## Looking through crystals of four elements for a crystal of the right maximum zone-centre phonon frequency without LO shift

Among 10 crystals of four elements, the goal is a maximum zone-centre phonon frequency without LO shift of 295 cm⁻¹, within 10 cm⁻¹. Candidates are calculated individually with PET-MAD-S 1.6 using UPET.

The bulk modulus values below come from earlier calculations, one for each candidate.

\begin{tabular}{lrr}
\hline
candidate & structure & bulk modulus (GPa) \\
\hline
Y3Sc3AlN7 & Cm & 161.0 \\
MgCu3Se2S2 & P3m1 & 73.5 \\
MgTiCu2Te4 & I-4 & 50.2 \\
ZrHfSi2S8 & P422 & 106.2 \\
HfTiSi2Ge2 & C2 & 116.1 \\
In2CuPS2 & I-4m2 & 68.2 \\
Si2GeSnC2 & P3m1 & 124.1 \\
Al2GaAs2N & P3m1 & 89.9 \\
Y2ScAlN4 & P2/m & 174.7 \\
Mg5TeSe2S2 & I4mm & 55.9 \\
\hline
\end{tabular}

Earlier results for crystals of four elements suggest that a higher bulk modulus usually goes with a higher maximum zone-centre phonon frequency without LO shift, and we use that to guide the choice.

The first candidate, MgCu3Se2S2, gives 366 cm⁻¹. This is too high. Going to a lower bulk modulus leads to Mg5TeSe2S2, at 55.9 GPa, which gives 357 cm⁻¹. Since the result is too high, I moved to a crystal with a lower bulk modulus, namely MgTiCu2Te4 (50.2 GPa), which gives 267 cm⁻¹. At this point there is nothing left to try. The rule we used, together with the values already in hand, puts the bulk modulus of the wanted crystal between 50.2 GPa and 55.9 GPa, with 295 cm⁻¹ as the aim. None of the untried candidates has a value in that range. For reference, MgTiCu2Te4 came closest at 267 cm⁻¹.